The question here is at which biaxial strain in the (001) plane the minimum optical phonon frequency of SnSiO4 (Cmmm) reaches 127.2 cm⁻¹, within 0.6 cm⁻¹. Calculations with PBEsol in GPAW 26.7.0 answer it. Since the calculations can only be done at -1.5, -1, -0.5 and 0 %, the question really comes down to which of these settings gets closest.

I started at 0 %, which gives 134.8 cm⁻¹.

Starting at an extreme setting has a useful consequence here: the value was too high, so every remaining candidate lies on the same side. The next run used −0.5 % and returned 131.1 cm⁻¹.

The last two points, joined by a straight line, hit the target at about −1.03 %. The nearest setting to that is −1 %, which comes out at 127.0 cm⁻¹.

This result is within the tolerance, which ends the search.

If it helps, this table lists each run from the first to the last.

| strain (%) | min. optical phonon at Γ (cm⁻¹) |
|---|---|
| 0 | 134.8 |
| −0.5 | 131.1 |
| −1 | 127.0 |